The target is a volume per atom of 19.770 Å³ for HfSn2S6 (C2/m), within 0.100 Å³. I varied the pressure and calculated each setting with PET-OMat-S+D3(BJ) in UPET 0.3.1. The runs are limited to 0, 1.5, 3, 4.5 and 6 GPa.

I started at 0 GPa. That gives 22.371 Å³. Right now the value is too high. Since pressure lowers the volume per atom, I moved to 3 GPa. The value there is 20.742 Å³. A straight line through the last two runs reaches the target at about 4.8 GPa. The nearest available setting is 4.5 GPa, which gives 20.217 Å³. Drawing a straight line through the last two points puts the target near 5.8 GPa. The nearest setting I can use is 6 GPa. It gives 19.773 Å³. That is close enough to the target of 19.770 Å³, and I stopped there.

This table gives each run in the order I made it.

```
pressure (GPa),volume per atom (Å³)
0,22.371
3,20.742
4.5,20.217
6,19.773
```